## Searching crystals that contain nitrogen for a wanted minimum direct gap

Using LDA in SIESTA 5.4.2, we calculate the minimum direct gap of 10 crystals that contain nitrogen, one at a time, until we find one at 1.279 eV within 0.100 eV. The atomic positions and cell shapes were relaxed in advance, using PBEsol. Here is the mean atomic mass of each candidate, known before the search begins.

| candidate | structure | mean atomic mass (u) |
|---|---|---|
| HfSi2Ge3N8 | Pm | 40.33 |
| GaInN2 | Cm | 53.14 |
| Al4GaN5 | R-3m | 24.77 |
| YGaN2 | Pmc2_1 | 46.66 |
| LiH2N | I-4 | 5.74 |
| NaSi2N3 | Cmc2_1 | 20.20 |
| ScAl2N3 | I-4m2 | 23.49 |
| GeSn2N4 | P2_1/m | 52.30 |
| GaIn6BN8 | P-42m | 55.09 |
| Al2InN3 | I-4m2 | 35.13 |

Earlier results for crystals that contain nitrogen show that those with a higher mean atomic mass mostly have a smaller minimum direct gap. We use this to guide the choice among the candidates.

The search opens with NaSi2N3, whose calculated minimum direct gap is 4.453 eV. The result is above the target. We therefore move to a higher mean atomic mass and try GaInN2 (53.14 u), which gives 0.562 eV. Drawing a straight line through the last two results, we expect the target near a mean atomic mass of 47.07 u. The closest remaining candidate is YGaN2, at 46.66 u, which gives 1.327 eV. The search ends with YGaN2, whose result of 1.327 eV meets the target of 1.279 eV after three runs.